To find the pressure that brings the maximum atomic spin moment of TiTaO4 (Cmmm) to -0.006 μB within 0.020 μB, a series of PBEsol calculations was run in VASP. Calculations are, however, available only at 0, 2.5, 5, 7.5 and 10 GPa, so the answer must be drawn from these settings alone.

Starting at 7.5 GPa, one obtains 0.061 μB.

To learn how the value responds, a second calculation is carried out at 2.5 GPa, the first having come out too high. It yields 0.346 μB.

The change moved the value away from the target, and 10 GPa, on the opposite side, is tried next. This yields 0.000 μB.

The result lies within the tolerance, so no further runs are needed.